Among 9 single layers, one with an in-plane Young's modulus of 60.8 N/m, within 2.0 N/m, was sought by calculating candidates in sequence with the unnamed code and r2SCAN+D3(BJ)-ATM. The mean nearest-neighbour distance of each candidate is known from earlier calculations and is listed in the following table.

```
candidate  mean nearest-neighbour distance (Å)
HfTeS                                    2.659
SnSe2                                    2.711
HfTeSe                                   2.742
SnS2                                     2.570
SnSeS                                    2.620
BN                                       1.443
AlN                                      1.791
TiTeS                                    2.530
SnTeS                                    2.726
```

Among single layers, a larger mean nearest-neighbour distance has mostly gone with a lower in-plane Young's modulus in earlier results. This guided the choice of candidates.

I began with AlN, which gave 121.7 N/m.

As the result was above the target, the next candidate needed a larger mean nearest-neighbour distance. TiTeS, with 2.530 Å, gave 59.6 N/m.

With this result inside the tolerance, this crystal is the one sought, found after two runs.